## Finding a crystal with the right mean nearest-neighbour distance among crystals that contain tellurium

The task is to find, among 10 crystals that contain tellurium, a crystal with a mean nearest-neighbour distance of 2.44 Å, to within 0.02 Å, calculating one candidate at a time with PET-OMat-S in UPET 0.3.1.

To guide the choice, this is the mean atomic mass of every candidate, already known:

| candidate | structure | mean atomic mass (u) |
|---|---|---|
| Zn5TeSe2S2 | R3m | 68 |
| ZrSnTe4 | Cmmm | 120 |
| Zn4TeSe2S | I-4 | 72 |
| ZrTe | WC type | 109 |
| Mg2Zn2Te3S | Pmm2 | 74 |
| FeTe2 | Pa-3 | 104 |
| Sr4Te3S | Pm-3m | 96 |
| Cd2Hg2Te3Se | P3m1 | 136 |
| Ga2Tl2Te3Se | Cmcm | 126 |
| TiSn3Te4S4 | R3m | 87 |

Earlier results for crystals that contain tellurium show that a higher mean atomic mass mostly goes with a larger mean nearest-neighbour distance, and we use that to pick the next candidate.

The first calculation is for Ga2Tl2Te3Se, and the result is 2.79 Å. The value lies above the target. A crystal with a lower mean atomic mass should help, so Sr4Te3S (96 u) is next, giving 3.29 Å. The result for Sr4Te3S moved away from the target, against the rule of thumb, so the mean atomic mass isn't the whole story. Still, the search goes on. We're above the target, so we pick Zn4TeSe2S, whose mean atomic mass of 72 u is lower. That gives 2.45 Å. This is the one we wanted, and the search ends after three runs.